Among 10 crystals that contain vanadium, we look for one whose formation energy equals -2.43 eV/atom, within 0.08 eV/atom, calculating one candidate after another with RPBE in VASP. For each candidate, earlier calculations supply the mean nearest-neighbour distance, shown in the table that follows.

| candidate | mean nearest-neighbour distance (Å) |
|---|---|
| ZrTi2VSi4 (Pmmm) | 2.60 |
| YVSi2O8 (I-4m2) | 1.74 |
| TaVN2 (P-6) | 2.01 |
| TiVSi2 (Cmmm) | 2.54 |
| Ta3Nb2VN6 (P3) | 2.07 |
| VMoN2 (P-6m2) | 2.12 |
| VWCS (R3m) | 2.20 |
| VWCN (R3m) | 2.08 |
| ScVSi2O8 (I-4m2) | 1.71 |
| ZrTi2VSi2Ge2 (Pmm2) | 2.60 |

For crystals that contain vanadium, earlier results indicate that the mean nearest-neighbour distance and the formation energy mostly rise together. The search therefore picks candidates by their mean nearest-neighbour distance. A calculation on ZrTi2VSi2Ge2 opens the search and returns -0.38 eV/atom. To bring the result down toward the target, we choose a smaller mean nearest-neighbour distance: YVSi2O8 with 1.74 Å, giving -2.40 eV/atom. With this result, the crystal matches the target, and the search finishes.